Screening crystals of two elements by minimum direct gap

Which of these 10 crystals of two elements has a minimum direct gap of 1.8 eV, within 0.1 eV? I calculate the minimum direct gap one candidate at a time, with LDA+SOC in FLEUR MaX-R8.1. I relaxed all crystal structures with PBEsol before these calculations.

I already have the mean atomic mass for each candidate. It is listed here:

| candidate | mean atomic mass (u) |
|---|---|
| Li2Se (antifluorite) | 31 |
| BaSe (rock salt) | 108 |
| AlSb (zinc blende) | 74 |
| GaN (rock salt) | 42 |
| BaS (rock salt) | 85 |
| BaO (rock salt) | 77 |
| BaTe (rock salt) | 132 |
| AlN (rock salt) | 20 |
| K2Se (antifluorite) | 52 |
| ZrO2 (fluorite) | 41 |

Earlier results for crystals of two elements show that those with a higher mean atomic mass mostly have a smaller minimum direct gap. I use this to choose candidates.

1. The first calculation, for BaS, gives 2.0 eV.
2. The result is above the target, so the next pick has a higher mean atomic mass. That is BaSe, with 108 u, and it gives 1.8 eV.

So this is the one, and I stop here.